The question was at which biaxial strain in the (100) plane the density of RbLaIrO4 (I4mm) would reach 7.872 g/cm³, within 0.008 g/cm³, and we answered it with PBE calculations in Quantum ESPRESSO. Only the settings -1, 0, +1 and +2 % are admissible for the calculations.

To begin with we ran at 0 %, and the result was 7.846 g/cm³. Since stretching a crystal usually lowers its density, and our value was too low, we went to -1 % next. It came out at 7.888 g/cm³. We had bracketed 7.872 g/cm³ between the neighbouring settings -1 % and 0 %, but both results missed it by more than the tolerance. -1 % was the closer, with 7.888 g/cm³. If we drew a straight line between the two, it met the target at around -0.6 %.